Among 12 crystals that contain lutetium, we look for a Drude plasma energy of 7.18 eV within 0.20 eV, computing each candidate with PBE in VASP. Before the search starts, we list the Fermi velocity of each candidate from earlier calculations.

| candidate | structure | mean Fermi velocity (×10⁵ m/s) |
|---|---|---|
| LuTl3 | Cu3Au type | 6.83 |
| LuAu | CsCl type | 7.19 |
| LuAg2 | I4/mmm | 6.58 |
| LuCoC2 | Amm2 | 2.48 |
| LuFeC2 | Amm2 | 2.25 |
| LuInAu2 | Heusler | 9.01 |
| LuGa3 | Cu3Au type | 8.02 |
| LuNiC2 | Amm2 | 3.94 |
| LuB2 | P6/mmm | 6.83 |
| LuAl3 | Cu3Au type | 7.05 |
| LuPd3 | Cu3Au type | 4.09 |
| LuS | rock salt | 9.08 |

Earlier results for crystals that contain lutetium show that those with a higher Fermi velocity mostly have a higher Drude plasma energy. This guides the choice of the next candidate. We start with LuB2. The calculation gives 5.75 eV. The result lies below the target. We move to a higher Fermi velocity and choose LuInAu2 (9.01 ×10⁵ m/s), which yields 6.66 eV. Too low. Next comes LuS, with a higher Fermi velocity of 9.08 ×10⁵ m/s. We obtain 7.11 eV. The result lies within the tolerance. We take this crystal as the answer and end the search.